The formation energy of 10 crystals that contain cadmium is calculated one candidate after another with PBEsol in GPAW 26.7.0, until one is within 0.06 eV/atom of −1.29 eV/atom.

The mean atomic mass of each candidate is already known and is listed below.

| candidate | structure | mean atomic mass (u) |
|---|---|---|
| CrCdTe2 | R3m | 105 |
| CdHgSnSe4 | I-4 | 107 |
| Cd4SnS6 | Cc | 69 |
| GaInCdSiAs4 | I-4 | 78 |
| Mg3Zn6Cd3Se8S4 | Cm | 65 |
| CaMgCdO3 | C2/m | 37 |
| CdSn3TeS3 | Pmm2 | 87 |
| MgZn2CdGe2O8 | Imm2 | 39 |
| Y2MgCdNi | Cmmm | 75 |
| In2CdSe4 | I-4 | 94 |

Earlier results for crystals that contain cadmium show that those with a higher mean atomic mass mostly have a higher formation energy. This was used to guide the choice.

CaMgCdO3 is calculated first. Its formation energy is −2.17 eV/atom. The result is too low, so a crystal with a higher mean atomic mass is chosen next: Cd4SnS6, with 69 u. It gives −0.52 eV/atom. The result is too high, so a crystal with a lower mean atomic mass is chosen next: MgZn2CdGe2O8, with 39 u. It gives −1.72 eV/atom. The value is below the target, and Mg3Zn6Cd3Se8S4, with a higher mean atomic mass of 65 u, is tried next. It gives −0.80 eV/atom. Based on the results and the rule used to guide the search, the crystal sought should have a mean atomic mass between 39 u and 65 u. None of the remaining candidates falls within these limits, so the search was stopped. The nearest value came from MgZn2CdGe2O8 (−1.72 eV/atom).